The aim is to find, among 13 crystals that contain bismuth, one with a minimum direct gap of 3.4 eV to within 0.1 eV. I compute the minimum direct gap for one candidate at a time using HSE06@PBE in GPAW. For the crystal structures, I relied on a prior relaxation performed with PBEsol.

For guidance, the table below gives the known mean atomic mass of each candidate.

| candidate | structure | mean atomic mass (u) |
|---|---|---|
| GaBiO3 | R3c | 65.34 |
| BiAsO4 | I4_1/a | 57.98 |
| Li2TlBiCl6 | Fm-3m | 63.99 |
| Rb2NaBiF6 | P4/mmm | 51.69 |
| Ta2AgBiO7 | P4/mmm | 71.89 |
| WBi2O6 | Cmce | 77.53 |
| BaBiBrO2 | I4mm | 91.64 |
| Cs2AgBiBr6 | Fm-3m | 106.21 |
| Bi2O3 | Pccn | 93.19 |
| KHf2BiO6 | Amm2 | 70.11 |
| Sr2CaBi2 | P-3m1 | 126.66 |
| TaBiO4 | Cmmm | 75.65 |
| Sr2BiSbO6 | C2/m | 60.20 |

Since earlier results for crystals that contain bismuth mostly pair a higher mean atomic mass with a smaller minimum direct gap, I use the mean atomic mass to pick which candidate to try. I start with Rb2NaBiF6, whose minimum direct gap comes out as 4.5 eV. Since the value is too high, the next candidate should have a higher mean atomic mass. I take KHf2BiO6 (70.11 u), which yields 5.4 eV. KHf2BiO6 does not follow the rule of thumb, indicating that factors other than the mean atomic mass also count. With the result above the target, I move to Cs2AgBiBr6, whose mean atomic mass of 106.21 u is higher. The calculation gives 3.2 eV. With the result below the target, I move to Bi2O3, whose mean atomic mass of 93.19 u is lower. The calculation gives 3.3 eV. This crystal matches the target of 3.4 eV within the tolerance, so it is the one I was looking for. The search took four runs.